### Screening crystals of three elements for a target maximum zone-centre phonon frequency without LO shift

We searched among 11 crystals of three elements for one with a maximum zone-centre phonon frequency without LO shift of 177 cm⁻¹, within 20 cm⁻¹, calculating the maximum zone-centre phonon frequency without LO shift with PBEsol in GPAW for one candidate at a time.

Each candidate's mean atomic mass was known beforehand and is given in the table below.

```
candidate  structure  mean atomic mass (u)
Si5Ge4C         Imm2                  44.3
NaSbTe2         R-3m                 100.0
MnZn2Au       P4/mmm                  95.7
Ti3TaC4        Pm-3m                  46.6
K4CdAs2         R-3m                  59.8
BaMg2P2        P-3m1                  49.6
NaLiS2          P3m1                  23.5
Li2AuSb        F-43m                  83.2
TiSi2C3         P3m1                  23.3
Re3SnC         Pm-3m                 137.9
ScGaAg2      Heusler                  82.6
```

The choice of candidates was guided by earlier results for crystals of three elements, in which a higher mean atomic mass mostly goes together with a lower maximum zone-centre phonon frequency without LO shift.

1. We began with NaLiS2, for which the calculation yields 456 cm⁻¹.
2. This is above the target, so we turned to a crystal with a higher mean atomic mass, namely K4CdAs2 (59.8 u), which gives 259 cm⁻¹.
3. A straight line through the last two results puts the target at a mean atomic mass of about 74.9 u. Of those left, ScGaAg2 comes nearest (82.6 u), and it gives 220 cm⁻¹.
4. A straight line through the last two results puts the target at a mean atomic mass of about 107.7 u. Of the candidates left, NaSbTe2 comes nearest, with 100.0 u. It gives 164 cm⁻¹.

Its value matches the target of 177 cm⁻¹ within the tolerance, so this is the crystal that was sought.